## Matching a target Debye temperature among crystals that contain selenium

This search looked for a crystal among 13 crystals that contain selenium whose Debye temperature came to 339.1 K within 3.0 K, calculating each candidate in turn with Stillinger-Weber in LAMMPS. For all candidates, the mean atomic mass had been known in advance:

| candidate | structure | mean atomic mass (u) |
|---|---|---|
| Cd8TeSe3S4 | P3m1 | 87.00 |
| Zn5HgTe3Se3 | P3m1 | 95.60 |
| Zn3CdSeS3 | R3m | 60.46 |
| Zn2TeSe | R3m | 84.33 |
| Zn5Te4Se | Imm2 | 91.63 |
| Zn3Cd2TeSe4 | Imm2 | 86.44 |
| Zn8Cd2Te3Se4S3 | Pm | 77.14 |
| Zn5Hg3SeS7 | P3m1 | 77.00 |
| CdHg5Te2Se2S2 | C2 | 132.72 |
| Zn5HgSe2S4 | P3m1 | 67.81 |
| Zn2TeSe | Pmn2_1 | 84.33 |
| Cd6TeSe3S2 | P2 | 91.92 |
| Cd6TeSe5 | P3m1 | 99.74 |

Among crystals that contain selenium, a higher mean atomic mass had mostly gone with a lower Debye temperature in earlier results, and the candidates were chosen accordingly. Calculation began with Zn5HgSe2S4, whose Debye temperature came out at 284.5 K. The value lay below the target. Zn3CdSeS3, with a lower mean atomic mass of 60.46 u, was calculated next and gave 337.9 K. This crystal met the tolerance, and the search stopped after two runs.